This section follows a search for the biaxial strain in the (110) plane that brings the in-plane stress of VO2 (rutile) to 6.57 GPa, with a tolerance of 1.00 GPa, based on PBEsol runs in Quantum ESPRESSO 7.5. Runs are available at -2.4, -1.2, +1.2 and +2.4 % and at no other settings, which means the setting in question can only be one of these.

A first calculation at +2.4 % yields 13.16 GPa. It is known that more stretching needs more tensile stress. With the current value too high, this pointed the search toward -1.2 %, and the run there gave -7.71 GPa.

A linear estimate from the last two results places the target near +1.3 %. The closest setting available is +1.2 %, where the value is 7.08 GPa. This lies within the tolerance, so the search ends here after three runs.